Which of these 10 crystals of space group R3 reaches a volume per atom of 11.201 Å³, to within 0.100 Å³? To find out, we run PBEsol calculations in VASP, one crystal after another.

Each candidate's mean atomic mass is available from the outset and is listed below.

| candidate | mean atomic mass (u) |
|---|---|
| Ni3SeS | 57.4 |
| LiBiO3 | 52.8 |
| InNi2SbO6 | 45.0 |
| VIn3O6 | 49.1 |
| CaAlSnBO6 | 29.3 |
| GaFeBi2O6 | 64.0 |
| K6NbAsSe8 | 64.6 |
| Al2SiSnO6 | 29.7 |
| Sc3Al3WO12 | 31.1 |
| Mg2TiSnO6 | 31.1 |

Among crystals of space group R3, a higher mean atomic mass has mostly gone with a larger volume per atom in earlier results, and the search uses this to choose candidates. To begin, we calculate LiBiO3 and obtain 12.560 Å³. Above target. Going to a lower mean atomic mass, we calculate InNi2SbO6 (45.0 u) and get 10.929 Å³. From the last two results, a linear estimate gives a mean atomic mass of about 46.3 u. VIn3O6, at 49.1 u, is the closest remaining candidate, and the calculation gives 12.030 Å³. The search ends here without a match. Based on the results so far and the rule that guided the search, the wanted crystal should have a mean atomic mass between 45.0 u and 49.1 u, but none of the untried candidates falls in that range. The closest result came from InNi2SbO6, at 10.929 Å³.